## Finding the biaxial strain in the (0001) plane at which InGaZnO4 (R3m) reaches a target in-plane stress

The task is to find the biaxial strain in the (0001) plane at which InGaZnO4 (R3m) has an in-plane stress of -5.7 GPa, to within 0.5 GPa. Calculations with PBE, performed in VASP, provide the answer. The setup permits calculations at -2, -1, +1 and +2 %, and no other values can be chosen.

The run at -1 % serves as a starting point and gives -2.6 GPa.

It is known that more stretching needs more tensile stress. With the present value too high, the search therefore continues with -2 %, and the result is -5.6 GPa.

With this value the target of -5.7 GPa is met within the tolerance, and the search is finished.